**Search for the pressure that yields a specified density in ZrHfO4 (P-4m2)**

Runs at different values of the pressure were performed with CHGNet 0.3.0 in the chgnet package in order to bring the density of ZrHfO4 (P-4m2) to 8.38 g/cm³, within 0.03 g/cm³. Runs are possible at 0, 4, 8, 12 and 16 GPa only, and no other settings were considered.

At 4 GPa, a value of 8.23 g/cm³ is obtained. It is known that pressure raises the density. With the value so far too low, 12 GPa was therefore calculated next, giving 8.54 g/cm³. Assuming a linear dependence between the last two points, the target would be reached at about 7.9 GPa. At 8 GPa, the nearest setting available, 8.39 g/cm³ is obtained. The target value, 8.38 g/cm³, is thus reached within the tolerance, and the search was stopped.